# Search among crystals of space group I4/mmm that contain molybdenum for a given volume per atom

Candidates are drawn from 14 crystals of space group I4/mmm that contain molybdenum, and for each in turn the volume per atom is calculated with PBE in VASP 6.6.1. The aim is a value of 14.84 Å³, within 0.50 Å³. Each candidate's mean atomic mass, known beforehand, is given in the table below.

| candidate | mean atomic mass (u) |
|---|---|
| Au2Mo | 163.3 |
| MoH6 | 14.6 |
| LiMo3 | 73.7 |
| WMo2 | 125.2 |
| HfMoO4 | 56.4 |
| Ga3Mo | 76.3 |
| MoH3 | 24.7 |
| Y2Mo2C | 76.3 |
| W3Mo | 161.9 |
| Mo3Si | 79.0 |
| Cu4Mo | 70.0 |
| Mo3Pb | 123.8 |
| TaAu2Mo2 | 153.4 |
| W2MoGe6 | 99.9 |

Earlier results for crystals of space group I4/mmm that contain molybdenum show that those with a higher mean atomic mass mostly have a larger volume per atom. This guides the choice of candidate.

The search begins with W3Mo, which gives 16.42 Å³. With the result above the target, WMo2 follows, having a mean atomic mass of 125.2 u, which is lower. Its result is 15.96 Å³. Drawing a straight line through the two latest results gives a mean atomic mass of roughly 35.8 u. MoH3, with 24.7 u, is nearest among those remaining and returns 5.81 Å³. The straight line through the two most recent results meets the target at a mean atomic mass of about 114.1 u. Nearest of the rest is Mo3Pb, at 123.8 u, with a result of 17.51 Å³. A straight line through the last two results puts the target at a mean atomic mass of about 101.2 u. Of the candidates left, W2MoGe6 comes nearest (99.9 u), and it gives 15.42 Å³. Linear estimation from the last two results points to a mean atomic mass near 93.3 u. Mo3Si, whose mean atomic mass is 79.0 u, is the closest left, and it gives 14.90 Å³. With the target of 14.84 Å³ met within the tolerance, the search ends here, after six runs, with this crystal.